This section seeks the biaxial strain in the (100) plane that brings the density of LaYAl2O6 (I-42m) to 5.989 g/cm³, within 0.020 g/cm³. The calculations are done with r2SCAN+D3(BJ) in the unnamed plane-wave code. Within this work, runs are possible at 0, +1, +2 and +3 % and at no other settings.

First, 0 % is tried, giving 6.026 g/cm³.

It is known that stretching a crystal usually lowers its density. With the present value too high, the next run therefore uses +1 %, which yields 5.943 g/cm³. The search ends without a match. Between 0 % and +1 %, which are neighbours among the available settings, the result passes the target of 5.989 g/cm³, yet both values stay outside the tolerance. Of the two, 0 % comes closest, at 6.026 g/cm³, and linear interpolation places the target near +0.4 %.